Which of 11 crystals of space group P-3m1 has a volume per atom of 26.34 Å³, within 0.70 Å³? The volume per atom is calculated with HSE06 in the unnamed code, one candidate at a time. The following table gives the known mean atomic mass of every candidate.

```
candidate,mean atomic mass (u)
Sc3Sb2S,68.4
Al3Rh2,57.4
TiAlWC,67.7
BaSrLi2Bi2,109.5
Al3Ni2,39.7
HgPb2SeS2,126.3
Y3Sb2S,90.4
La3Sb2S,115.4
Y2Se3,82.9
NiAuSn2,123.3
BaSr2Fe3O9,41.6
```

Within crystals of space group P-3m1, the volume per atom has mostly been larger where the mean atomic mass is higher, according to earlier results. This rule, limited to crystals of space group P-3m1, steers the choice of candidates.

The search starts with Al3Rh2, which gives 15.16 Å³.

Since the result lies below the target, we turn to a crystal with a higher mean atomic mass. This is La3Sb2S, at 115.4 u, and it gives 31.45 Å³.

A linear estimate from the last two results places the target near a mean atomic mass of 97.2 u. The closest remaining candidate is Y3Sb2S, at 90.4 u. It gives 26.58 Å³.

With this result the search is complete, and this is the crystal that was looked for.